Which of 12 crystals that contain germanium has a formation energy of -0.58 eV/atom, within 0.09 eV/atom? To answer this, PBEsol calculations in SIESTA were run for one candidate at a time. The volume per atom of each candidate was known from earlier calculations and is listed below.

```
candidate,structure,volume per atom (Å³)
Si2Ge2Sn,Cm,24.063
VGeO4,Cmmm,9.739
SiGe2C,P-4m2,16.598
Cu2GeSe3,Imm2,22.015
Zr3GeO8,Pmmm,12.081
Ge7Pb,P3m1,25.535
V4Ni4Si3Ge,Pm,12.168
MgGeSbAs,I2_12_12_1,28.322
ZrSiGe2,Cm,19.751
SrCuAgGe2,I-4m2,19.724
SiGe3Sn4,Pm,28.627
W2MoSiGe5,C2,14.836
```

The choice of candidates followed a trend seen in earlier results for crystals that contain germanium: where the volume per atom was larger, the formation energy was mostly higher as well.

1. The first calculation, for ZrSiGe2, returned -0.18 eV/atom.
2. Too high. A smaller volume per atom was sought, and SiGe2C, at 16.598 Å³, gave 0.52 eV/atom.
3. For SiGe2C, the value went the wrong way despite the rule of thumb. The volume per atom alone did not decide the outcome, and the search went on. Since the value exceeded the target, VGeO4 was chosen for its smaller volume per atom of 9.739 Å³. Its result was -2.08 eV/atom.
4. From the last two points, a straight line gave about 13.696 Å³ for the volume per atom at the target. W2MoSiGe5, with 14.836 Å³, was nearest among those left and gave -0.05 eV/atom.
5. A straight line through the two latest results set the target near a volume per atom of 13.505 Å³, so V4Ni4Si3Ge, at 12.168 Å³, was calculated next. It gave -0.58 eV/atom.

With this result inside the tolerance, the crystal was identified and no further candidates were examined. The search used five runs.